The question is which of 13 crystals that contain indium has a mean nearest-neighbour distance of 2.770 Å, within 0.030 Å. It is answered by calculating the mean nearest-neighbour distance of the candidates one by one, with PBEsol in VASP. For all candidates, the mean atomic mass is known in advance. It is given in the table below.

```
candidate           mean atomic mass (u)
InSi (I-4m2)                        71.5
Rb2InCuCl6 (Fm-3m)                  56.2
AlIn2P3 (P3m1)                      58.3
ScGaIn2N4 (R3m)                     50.0
Ga2InSbAsP (Pmm2)                   80.3
Al2GaIn3Sb6 (C2)                    99.9
LuVIn (Fmm2)                       113.6
In4Cu3AgS8 (C2)                     63.4
Li3InO2 (Cmce)                      27.9
Zr2InNiAu (Cmmm)                   110.6
In5Cl9 (R-3c)                       63.8
KNaAlIn (F-43m)                     51.0
AlGaIn4P6 (Cm)                      61.8
```

Among crystals that contain indium, a higher mean atomic mass has mostly been found together with a larger mean nearest-neighbour distance in earlier results. The search is guided by this rule. The search is started with In5Cl9. Its mean nearest-neighbour distance comes out as 2.651 Å. A higher mean atomic mass should bring the value up, so InSi is chosen, with 71.5 u. Its result is 2.758 Å. The crystal that was sought has thus been found.